Using HSE06 in the unnamed code, we calculate the formation energy of 12 crystals that contain niobium one at a time until one comes to -1.024 eV/atom, within 0.050 eV/atom.

For each candidate, the volume per atom is available from previous calculations and is listed below.

```
candidate,structure,volume per atom (Å³)
Ta2NbCN2,Pm,11.531
TiNb2MoN4,P3m1,10.156
NbZnAu6,P4/mmm,17.369
Ta2NbVN4,Pmm2,10.139
Nb2W,I4/mmm,17.024
TiNbSi3Ge,C2,14.569
HfNb3CN3,Pm-3m,10.901
Nb5VNi2,P-4m2,15.540
NbW2CN2,Cm,10.302
Nb2VC3,P-3m1,10.269
NbMo3,Immm,15.929
TiNbCN,P4mm,10.268
```

To choose the next candidate, we rely on a trend seen in earlier results for crystals that contain niobium: a larger volume per atom mostly comes with a higher formation energy.

The first candidate is Nb5VNi2, and its formation energy comes out as -0.019 eV/atom. The result is above the target, so we pick a crystal with a smaller volume per atom. TiNb2MoN4, at 10.156 Å³, gives -1.041 eV/atom. This is the crystal we were looking for, and the search ends here.